**Finding the biaxial strain in the (001) plane that gives CuBS2 (I-42d) a target band gap**

We ask at which biaxial strain in the (001) plane the band gap of CuBS2 (I-42d) reaches 1.52 eV, within 0.01 eV, and answer with PBEsol calculations in Quantum ESPRESSO 7.5. Runs are available at -0.5, 0, +0.5 and +1 % and at no other setting.

We start at 0 % and obtain 1.62 eV. The result is too high. One point does not fix the direction, so we test −0.5 %, which yields 1.67 eV. From the last two runs, a linear estimate puts the target at about +1.00 %. The run at +1 %, the nearest available setting, returns 1.52 eV. With this the search reaches 1.52 eV within the tolerance and stops.